**Searching crystals that contain titanium for a wanted formation energy**

The goal is to find, among 12 crystals that contain titanium, one with a formation energy of −1.7956 eV/atom to within 0.0600 eV/atom. We compute the formation energy candidate by candidate, using r2SCAN in GPAW.

So we start from what earlier calculations give for the volume per atom of each candidate:

| candidate | structure | volume per atom (Å³) |
|---|---|---|
| TiTaNbC3 | Pm | 10.9 |
| Ti2TaAl6 | C222 | 16.6 |
| TiCu2W | P4mm | 14.0 |
| ZrTiC2 | P4/mmm | 11.7 |
| Ti3C2 | P6_3/mmc | 12.3 |
| Ti3Cu | Pm-3n | 15.4 |
| BaTiTe3 | P6_3/mmc | 32.6 |
| Ti3Pb | P6_3/mmc | 18.4 |
| Ti2SiGe | Pmmm | 15.3 |
| HfTi4VN6 | P3m1 | 9.8 |
| TiNbN2 | P4/mmm | 10.2 |
| Ti4AlGeC2 | P-6m2 | 13.6 |

Here is what guides the choice: among crystals that contain titanium, a larger volume per atom mostly goes with a higher formation energy, going by earlier results.

First up is Ti4AlGeC2, at −0.8663 eV/atom. The result exceeds the target, and the search turns to a smaller volume per atom. The choice is HfTi4VN6, at 9.8 Å³, which yields −1.7554 eV/atom. So the search is over, since this crystal is the one being looked for.